The aim was a mean nearest-neighbour distance of 2.5388 Å for GaFe6Sn (P4/mmm), to within 0.0010 Å, by adjusting the shear strain between [100] and [001]. The calculations used PBEsol in VASP. The available settings are limited to 0, +0.75, +1.5 and +2.25 %, so the answer has to be taken from among these.

At +1.5 %, the calculation gives 2.5361 Å. This falls short of the target. To find out which direction raises it, a second run at +2.25 % was made, giving 2.5294 Å. That moved away from the target. Going in the opposite direction, to +0.75 %, gave 2.5424 Å. Neither +0.75 % nor +1.5 % gives a result within the tolerance, although the target of 2.5388 Å lies between their results and the two are neighbouring settings. The search therefore ends with no match. The better of the two is +1.5 %, at 2.5361 Å, and a straight line between the results would meet the target near +1.18 %.

For completeness, the runs are listed here in the order in which they were done.

| strain (%) | mean nearest-neighbour distance (Å) |
|---|---|
| 1.5 | 2.5361 |
| 2.25 | 2.5294 |
| 0.75 | 2.5424 |